# Finding among crystals that contain palladium a crystal with a given longitudinal speed of sound

Which of 10 crystals that contain palladium has a longitudinal speed of sound of 2.83 km/s, within 0.10 km/s? The longitudinal speed of sound is calculated for one candidate at a time with PET-OMat-S in UPET. Each candidate's mean atomic mass is already known. The table below lists these values.

| candidate | structure | mean atomic mass (u) |
|---|---|---|
| Au3Pd | Cu3Au type | 174 |
| PdPtGe | Pm | 125 |
| HgPd2Se3 | P-3m1 | 108 |
| NiPd2PtSi2 | P3m1 | 87 |
| NiPd | P4/nmm | 83 |
| PdO | P4_2/mmc | 61 |
| InAu2PdSb | P3m1 | 147 |
| NiPd2PtSi4 | Pm | 72 |
| Ni4PdPt3Si8 | Pm | 72 |
| FeNi2Pd | Pmm2 | 70 |

Previous results for crystals that contain palladium point to a common trend, in which candidates with a higher mean atomic mass mostly have a lower longitudinal speed of sound. This trend is used to pick the next candidate. The first calculation is for NiPd2PtSi2. Its longitudinal speed of sound comes out as 4.70 km/s. The result is above the target. The search therefore moves to a crystal with a higher mean atomic mass, InAu2PdSb (147 u), which gives 2.91 km/s. The target of 2.83 km/s is met by InAu2PdSb, with a calculated value of 2.91 km/s.